Among 12 crystals of space group P-6m2, we seek one whose elastic constant C13 is 98 GPa, within 4 GPa. Calculations with MACE-MPA-0 in MACE check the candidates one at a time. Earlier calculations give the volume per atom of each candidate. The table lists them.

```
candidate   volume per atom (Å³)
In3Pd8Sn                   17.29
NiAgRu6                    13.80
AlGaMo4C2                  13.26
GaInBi2O6                  14.73
Ag3Au3Sn2                  19.60
Ni3Au3Sn2                  16.59
In2CuGeO6                  12.11
Pd4SiGe                    14.87
Th2Au3Pt                   22.73
La2CuAgSi2                 22.93
Gd2Se2S                    30.82
InNi2Ag                    16.66
```

Among crystals of space group P-6m2, a larger volume per atom mostly goes with a lower elastic constant C13, according to earlier results. The search uses this to pick the next candidate. First up is Pd4SiGe, with an elastic constant C13 of 121 GPa. Too high. In3Pd8Sn has a larger volume per atom, namely 17.29 Å³, so it comes next. It gives 64 GPa. Fitting a straight line to the last two results gives a volume per atom of about 15.85 Å³. So Ni3Au3Sn2 is next, at 16.59 Å³. Its result is 110 GPa. To bring the value down, we need a larger volume per atom. InNi2Ag has 16.66 Å³ and gives 72 GPa. So the search comes up empty. The wanted volume per atom should sit between 16.59 Å³ and 16.66 Å³. That follows from the results so far and from the rule that guided the search. But none of the remaining candidates lies in that range. The closest was Ni3Au3Sn2, with 110 GPa.